**Which of the crystals of space group I4/mmm that contain bismuth has the required band gap**

In this exercise, the band gap of 10 crystals of space group I4/mmm that contain bismuth is calculated candidate by candidate with r2SCAN+rVV10 in VASP 6.6.1, until one is found at 0.18 eV within 0.03 eV. The crystal structures used here had previously been relaxed with r2SCAN. For all candidates, the mean atomic mass is known in advance. The values are as follows.

```
candidate  mean atomic mass (u)
La2BiO2                   103.8
Cs5Sr2Bi3                 146.7
La2Bi                     162.3
Bi2SeO2                   105.8
Rb5Sr2Bi3                 123.0
Sr4Bi2O                   112.1
Sr2Bi                     128.1
K5Sr2Bi3                   99.8
BaRh2Bi2                  152.2
Na5Sr2Bi3                  91.7
```

For crystals of space group I4/mmm that contain bismuth, earlier results indicate that the band gap is mostly smaller where the mean atomic mass is higher. The choice of candidate is guided accordingly. Starting with Sr2Bi, we obtain 0.00 eV. The result falls short of the target. We therefore turn to Sr4Bi2O, whose mean atomic mass is lower at 112.1 u, and obtain 1.23 eV. Joining the last two results by a straight line, we expect the target at a mean atomic mass of roughly 125.8 u. Among the candidates left, Rb5Sr2Bi3 (123.0 u) is nearest, and its result is 0.19 eV. This crystal is therefore the one sought, and the search ends here.